Our target is a density of 5.304 g/cm³ for WMoO6 (Amm2), with a tolerance of 0.010 g/cm³. The setting we vary is the biaxial strain in the (001) plane, and each run uses CHGNet 0.3.0 in the chgnet package. The available settings are -2, -1, 0, +1 and +2 %. Calculations at any other setting cannot be requested.

The first run, at +2 %, gives 5.242 g/cm³. So far the result is too low, and stretching a crystal usually lowers its density. The search therefore moves to 0 %, on the side that corrects this, and obtains 5.353 g/cm³. From a straight line through the last two points, the target should lie near +0.9 %. The nearest setting we can use is +1 %, and it gives 5.298 g/cm³. That is close enough to 5.304 g/cm³ to fall within the tolerance, and the search stops after three runs.